At which share of Be replaced by Ru does the Grüneisen parameter of TiBe (CsCl type) reach 1.1, within 0.1? I answer this question with calculations using PBEsol in VASP. Calculations are available only at the following settings: 0, 25, 50, 75 and 100 %.

The first run, at 50 %, gives 1.5.

This is too high. Since one run does not tell me in which direction to move, I made a second run at 25 %, which gives 1.4.

The direction was right, the distance too small. Going on to 0 %, I find 1.1.

That is close enough to 1.1, and the search is complete.

The table below lists all the runs described above, in the order in which I made them.

\begin{tabular}{lr}
\hline
share replaced (\%) & Grüneisen parameter at 300 K \\
\hline
50 & 1.5 \\
25 & 1.4 \\
0 & 1.1 \\
\hline
\end{tabular}